This memo reports a search for the biaxial strain in the (010) plane at which B6PN5 (Cm) has an in-plane stress of 15.199 GPa, to within 2.000 GPa. All runs use r2SCAN+D3(BJ)-ATM in the unnamed code. Runs are available only at -2, -1, +1 and +2 %.

First, at -2 %: -18.647 GPa.

At this stage the value is too low. Given that more stretching needs more tensile stress, +1 % is the setting to try. It returns 8.189 GPa.

On a linear estimate the target lies at about +1.8 %. Running at the nearest available setting, +2 %, yields 15.605 GPa.

This lies within tolerance of the target of 15.199 GPa, and the search ends after three runs.